We search 8 crystals that contain selenium for a minimum direct gap of 1.1 eV, within 0.1 eV. One candidate is calculated at a time, with G0W0@r2SCAN in VASP. Structure relaxation was done with HSE06+D3 prior to the calculations listed here. For all candidates, the mean atomic mass is known in advance:

```
candidate	structure	mean atomic mass (u)
In2TeSe	P-6m2	109.1
AlIn2Se3	P1	82.3
Bi3SbTe4Se2	Pm	141.7
H2SeC4N	P2_1/c	17.9
Mo4Se7S	R3m	80.7
W2TeSe2S	P3m1	114.2
GaSe	R3m	74.3
In2TeSe	P-3m1	109.1
```

Earlier results for crystals that contain selenium show that those with a higher mean atomic mass mostly have a smaller minimum direct gap. This guides the choice.

First we calculate AlIn2Se3. The minimum direct gap is 2.1 eV. The result is above the target. Next is In2TeSe (P-3m1), whose mean atomic mass is higher, at 109.1 u. It gives 1.1 eV. This crystal meets the target of 1.1 eV. The search ends here.